### Crystals of space group I4/mmm that contain copper: search for a set transverse speed of sound

The aim was to find which of 8 crystals of space group I4/mmm that contain copper had a transverse speed of sound of 3.71 km/s, within 0.08 km/s. The transverse speed of sound was calculated with PBEsol in Quantum ESPRESSO 7.5, one candidate at a time.

The volume per atom of each candidate was known from earlier calculations and is listed in the table below.

| candidate | volume per atom (Å³) |
|---|---|
| BaCu2Se2 | 20.6 |
| TlCu2S2 | 18.2 |
| Al3Cu | 14.7 |
| Ti4Al3Cu | 15.2 |
| Hf2Cu | 18.0 |
| ScCu2Si2 | 14.2 |
| SrCu2Si2 | 16.8 |
| CuAuSn | 17.7 |

Since earlier results for crystals of space group I4/mmm that contain copper had mostly paired a larger volume per atom with a lower transverse speed of sound, this relation was used to pick the next candidate.

BaCu2Se2 was calculated first and gave 1.93 km/s.

The result fell short of the target, and Ti4Al3Cu, whose volume per atom was 15.2 Å³, was chosen for its smaller volume per atom. It gave 3.70 km/s.

This crystal met the tolerance, and the search stopped after two runs.